Target: an ionisation energy of 3.207 eV, within 0.080 eV, among 12 films with (110) faces that contain tellurium. Each candidate is calculated in turn with PBEsol in SIESTA.

Known values of the band gap, from earlier calculations, are as follows.

| candidate | crystal structure | film | band gap (eV) |
|---|---|---|---|
| HfPtSn2Te8(110) | – | 11 Å, Hf at the surface | 0.30 |
| TiPtSn2Te8(110) | – | 11 Å, Ti at the surface | 0.40 |
| BaTe(110) | rock salt | 12.3 Å | 1.47 |
| ScCoTe(110) | half-Heusler | 8.4 Å | 0.19 |
| Pb5Te2Se3(110) | C2/m | 8.3 Å | 0.99 |
| Mg5Zn5Te6S4(110) | – | 11 Å, S at the surface | 1.64 |
| Mg5Zn5Te6Se4(110) | – | 11 Å, Se at the surface | 1.87 |
| HgTe(110) | zinc blende | 9.3 Å | 0.99 |
| ZnTe(110) | zinc blende | 6.4 Å | 1.59 |
| MgTe2(110) | Pa-3 | 9.9 Å | 0.90 |
| MgZnTe2(110) | – | 11 Å, Te at the surface | 2.28 |
| ZrPtSn2Te8(110) | – | 11 Å, Zr at the surface | 0.24 |

For films with (110) faces that contain tellurium, earlier results link a larger band gap to a higher ionisation energy in most cases. The choice of candidates follows that trend.

A first calculation for ZnTe(110) returns 5.256 eV. The value is above target. A smaller band gap should help, so ScCoTe(110) (band gap 0.19 eV) was run next and gives 3.251 eV. Since this crystal fits, the search stops after two runs.